Calculations with LDA in GPAW 26.7.0 were performed for one candidate at a time, in order to identify among 11 crystals with the half-Heusler structure one whose lattice parameter a is 5.81 Å, within 0.03 Å.

The following table gives the known mean atomic mass of every candidate.

| candidate | mean atomic mass (u) |
|---|---|
| TiIrSb | 120.62 |
| ZnNiSb | 81.94 |
| LuZnSn | 119.69 |
| HfIrSb | 164.16 |
| ZrIrSb | 135.07 |
| MgCuSn | 68.85 |
| HfPdGe | 119.18 |
| TiRhAs | 75.23 |
| AlNiCu | 49.74 |
| ZrCoP | 60.38 |
| ZrPtGe | 119.64 |

Among crystals with the half-Heusler structure, a higher mean atomic mass has been found in earlier results to go mostly with a larger lattice parameter a, and the choice of candidates was guided accordingly.

The search was begun with HfIrSb, for which 6.21 Å was obtained. The target having been exceeded, HfPdGe was chosen for its lower mean atomic mass of 119.18 u. Its calculation gave 6.01 Å. The two most recent results, joined by a straight line, point to a mean atomic mass of roughly 74.20 u. TiRhAs, with 75.23 u, is the nearest remaining candidate, and its calculation gave 5.79 Å. This crystal was therefore identified as the one sought, after three runs.